**Finding the biaxial strain in the (0001) plane that gives Si7Ge (R3m) a target volume per atom**

For Si7Ge (R3m), the biaxial strain in the (0001) plane giving a volume per atom of 20.13 Å³ within 0.09 Å³ is sought through PET-OMAD-S calculations in UPET 0.3.1. We considered exclusively the values -4.5, -3, -1.5 and 0 %.

Initially, at 0 %, the value is 20.32 Å³. The value so far is too high. Since stretching a crystal usually gives it more volume, the next run uses -3 % and gives 19.45 Å³. The target lies between the results at -3 % and 0 %, so -1.5 % is next. It gives 19.88 Å³. No setting meets the tolerance. The target of 20.13 Å³ lies between the results for the neighbouring settings -1.5 % and 0 %, yet neither is close enough. The closest is 0 %, with 20.32 Å³. A straight line between the two results reaches the target at about -0.6 %.